The aim is a formation energy of -0.2658 eV/atom for VMoGe4 (Cmme), within 0.0100 eV/atom. The share of Ge replaced by Si required is searched for with PBEsol in the unnamed plane-wave code. No settings other than 0, 25, 50, 87.5 and 100 % were considered in the runs.

The first calculation, at 0 %, results in -0.2386 eV/atom. The first run was made at the extreme setting and gave a value that is too high, so only settings on one side remain. The next run, at 25 %, gives -0.3009 eV/atom. Neither 0 % nor 25 %, adjacent among the available settings, gives a result within the tolerance, although the target of -0.2658 eV/atom lies between them. The closest result, -0.2386 eV/atom, is obtained for 0 %. The target would be reached at about 11 % on a linear estimate.